Which pressure gives ZnAlGaSe4 (I-4) the lattice parameter a we want?

For ZnAlGaSe4 (I-4), which pressure gives a lattice parameter a of 5.5177 Å, within 0.0040 Å? I find out by running PET-OMat-S+D3(BJ) calculations in UPET 0.3.1. I can only run the calculations at 0, 0.5, 1 and 2 GPa, so the answer must be picked from these settings.

The first calculation is at 0.5 GPa. It gives 5.4974 Å. With the value too low, I look at what we know: pressure usually shortens the lattice parameters. This points me to 0 GPa, and that run gives 5.5202 Å. Close enough: the search finishes here, after two runs in total. An interpolation between the runs gives about 0.055 GPa for exactly 5.5177 Å.